Using PBEsol in VASP 6.6.1, we calculate the minimum direct gap of 12 crystals that contain aluminium one by one until a value of 2.40 eV, within 0.10 eV, turns up.

From earlier calculations, the volume per atom of each candidate is already known:

| candidate | volume per atom (Å³) |
|---|---|
| AlGaInP3 (Pmm2) | 21.88 |
| AlInCu2O4 (Imm2) | 11.78 |
| NbAlO4 (P2_12_12) | 10.14 |
| CaZrAl2O6 (P4/mmm) | 9.72 |
| YSc2AlInN5 (Imm2) | 11.60 |
| AlGa2N3 (Cc) | 11.06 |
| AlPO4 (Pnma) | 9.93 |
| AlAgSe2 (R-3m) | 22.78 |
| Al4GaP5 (Cm) | 20.40 |
| AlAuTe2 (I-42d) | 29.49 |
| RbAlH8N4 (P4/n) | 9.45 |
| Y2ScAlN4 (Cmmm) | 12.40 |

Among crystals that contain aluminium, a larger volume per atom has mostly gone with a smaller minimum direct gap in earlier results, and this guides which candidate we try.

The calculation for Al4GaP5, our first candidate, gives a minimum direct gap of 1.93 eV. Because the result is too low, Y2ScAlN4 is calculated next. Its volume per atom of 12.40 Å³ is smaller, and it yields 0.30 eV. Y2ScAlN4 does not follow the rule of thumb: its result lies further from the target. Other things besides the volume per atom matter, and the search continues. Because the result is too low, RbAlH8N4 is calculated next. Its volume per atom of 9.45 Å³ is smaller, and it yields 3.24 eV. The linear estimate from the last two results points to a volume per atom near 10.29 Å³. The nearest remaining crystal is NbAlO4 (10.14 Å³), which gives 2.58 eV. The value is above the target. A larger volume per atom is therefore sought, and AlGa2N3 (11.06 Å³) is calculated next, giving 2.47 eV. This is the crystal we were looking for, so the search ends here.